# Looking through crystals that contain aluminium for a given band gap

I used PBEsol+D3(BJ) in GPAW 26.7.0 to find which of 15 crystals that contain aluminium reaches a band gap of 1.53 eV. The tolerance was 0.10 eV, and each run covered one candidate.

Here is the mean nearest-neighbour distance of each candidate, taken from earlier calculations.

```
candidate,mean nearest-neighbour distance (Å)
Al5GaAs3P3 (P3m1),2.3780
Al2Cu (I4/mcm),2.4811
AlGa2As2P (I-4m2),2.4013
AlSb (zinc blende),2.6371
GaAl3N4 (P-4m2),1.8985
AlGaIn2P4 (P-42m),2.4004
AlInO3 (R3c),1.9281
GaAlSb2 (R3m),2.6257
AlGaIn2AsP3 (Cm),2.4140
Al3SbAsP (P3m1),2.4325
AlBiO3 (cubic perovskite),2.0232
NaAlSi (half-Heusler),2.6701
AlP (zinc blende),2.3530
AlTlAsP (R3m),2.4208
AlInSi (half-Heusler),2.7227
```

Earlier results for crystals that contain aluminium show that those with a larger mean nearest-neighbour distance mostly have a smaller band gap. I used that to choose among the candidates.

The first candidate is AlTlAsP. Its band gap comes out as 0.33 eV. The result is below the target. I moved to a crystal with a smaller mean nearest-neighbour distance, AlBiO3 with 2.0232 Å. It comes out at 1.59 eV. This is the one. The search among the crystals stops here.